The search covers 10 crystals of space group Pmmn. Sought: a longitudinal speed of sound of 3.8 km/s within 0.1 km/s, calculated with MACE-MPA-0 in MACE 0.3.16, one candidate per run. Known volume per atom per candidate, taken from previous calculations:

| candidate | volume per atom (Å³) |
|---|---|
| Gd4BiSbO4 | 20.72 |
| HfNb3C4 | 11.59 |
| Ru3Sb | 14.96 |
| Li6BiSb | 18.29 |
| SiGeSn2O8 | 10.70 |
| BaSrCuO3 | 16.20 |
| NiPtGe | 14.20 |
| HfVN2 | 10.25 |
| SrCo2AsP | 17.51 |
| MgCo2O4 | 10.03 |

Guide for the search: in crystals of space group Pmmn, earlier results pair a larger volume per atom mostly with a lower longitudinal speed of sound. Starting with Ru3Sb, the longitudinal speed of sound comes out as 5.2 km/s. The result is too high. The next candidate is Li6BiSb, with a larger volume per atom of 18.29 Å³. It gives 3.9 km/s. That matches the target within tolerance. The search ends with this crystal.